Screening of crystals of space group Cmcm that contain oxygen for a target maximum atomic spin moment

Among 13 crystals of space group Cmcm that contain oxygen, a crystal with a maximum atomic spin moment of 2.211 μB (tolerance 0.100 μB) is sought. Candidates are calculated one after the other with PBE using Quantum ESPRESSO 7.5.

Values of the mean nearest-neighbour distance are available for all candidates from earlier calculations. They are set out in the following table.

```
candidate  mean nearest-neighbour distance (Å)
MnSeO4                                  1.7424
SrIrO3                                  2.1291
BaCoSeO                                 2.3067
KLaCrO4                                 2.0985
TiFeO3                                  2.0103
CrCoO4                                  1.7208
TiFe2O5                                 1.9288
MgFe2O4                                 2.0026
CaIrO3                                  2.0867
MgMn2O4                                 1.9433
CoSO4                                   1.5795
VCrO4                                   1.7612
Ca3Mn2O7                                2.0053
```

The choice is guided by earlier results for crystals of space group Cmcm that contain oxygen, in which the maximum atomic spin moment is mostly smaller where the mean nearest-neighbour distance is larger.

The search is begun with SrIrO3, for which 0.217 μB is obtained. The value falls short of the target. Next, VCrO4 is chosen for its smaller mean nearest-neighbour distance (1.7612 Å), and 2.302 μB is obtained. The search is ended here, since this crystal is the one sought. It was found after two runs.